## Screening crystals that contain selenium for a target band gap

Among 17 crystals that contain selenium, one with a band gap of 1.77 eV, within 0.07 eV, is sought. Calculations with PBE+D4 in CP2K 2026.2 are run one candidate at a time. Relaxation of the structures was done earlier, with PBEsol. The mean atomic mass is known for all candidates. It is listed below.

| candidate | mean atomic mass (u) |
|---|---|
| Mg3Zn5SeS7 (P3m1) | 43.95 |
| Zn3SeS2 (Imm2) | 56.54 |
| Tl8Te2SeC4S (R3m) | 128.08 |
| RbLiSe2 (P6_3/mmc) | 62.59 |
| Zn2Hg2TeSe2S (R3m) | 106.19 |
| Mg4As2Se (P4/mmm) | 46.58 |
| Zn2SeS (P6_3mc) | 60.45 |
| Ga2Cu2SeS3 (C2) | 55.21 |
| Zn2Hg2TeSe2S (P3m1) | 106.19 |
| Zn2HgSeS2 (Imm2) | 79.07 |
| ZnHgTeSe (R3m) | 118.14 |
| K2Se3 (Cmc2_1) | 63.02 |
| KSe3I (R3m) | 80.58 |
| LiBTeSe (Pmm2) | 56.08 |
| ZnHgSeS (R3m) | 94.25 |
| Zn5SeS4 (R3m) | 53.41 |
| ZnSe2 (Pa-3) | 74.44 |

For crystals that contain selenium, earlier results link the mean atomic mass and the band gap. A higher mean atomic mass mostly means a smaller band gap. The choice of candidates follows this rule.

Tl8Te2SeC4S is the first candidate. It gives 0.00 eV. This is too low, so the next candidate has a lower mean atomic mass: Zn2SeS, with 60.45 u. It gives 1.57 eV. The last two results, on a straight line, put the target near 51.83 u in mean atomic mass. The nearest remaining candidate, Zn5SeS4 (53.41 u), gives 1.63 eV. The value falls short of the target. Mg4As2Se, whose mean atomic mass is lower at 46.58 u, is calculated next. It gives 0.00 eV. Mg4As2Se does not follow the rule of thumb. Its result lies further from the target, which shows that the mean atomic mass is not all that counts. The search continues. Since the value is too low, we move to a lower mean atomic mass. The candidate is Mg3Zn5SeS7 (43.95 u), which gives 1.73 eV. This matches the target of 1.77 eV. The search stops with this crystal.